We want to find the strain along [001] under uniaxial stress at which AlGaInSb3 (Cm) has a density of 5.169 g/cm³, give or take 0.006 g/cm³. To get there we run r2SCAN calculations in the unnamed plane-wave code. Keep in mind that runs are possible only at -3, -1.5, 0, +1.5 and +3 %, and at no other setting.

A first run at 0 % gives 5.145 g/cm³.

The result is too low. It helps to recall that stretching a crystal usually lowers its density. Following that, we try -3 %, which gives 5.198 g/cm³.

Putting a straight line through the last two results puts the target at roughly -1.4 %. The closest setting is -1.5 %, and there we get 5.172 g/cm³.

That is within the tolerance of the target, so the search ends here.